At which pressure does the lattice parameter a of WS3 (P4/nmm) reach 6.2984 Å, within 0.0020 Å? We answer this with PBE+D3(BJ) calculations in GPAW. We can run calculations only at 0, 0.5, 1 and 2 GPa.

The search begins at 0 GPa, with a result of 6.3098 Å. The current result is too high, and pressure usually shortens the lattice parameters. The next run therefore uses 1 GPa and yields 6.2888 Å. The last two runs, joined by a straight line, point to roughly 0.54 GPa. At 0.5 GPa, the nearest available setting, the result is 6.2989 Å. With the result inside the tolerance around the target of 6.2984 Å, the search finishes after three runs.

The table below lists all runs described above in the order in which they were made.

| pressure (GPa) | a (Å) |
|---|---|
| 0 | 6.3098 |
| 1 | 6.2888 |
| 0.5 | 6.2989 |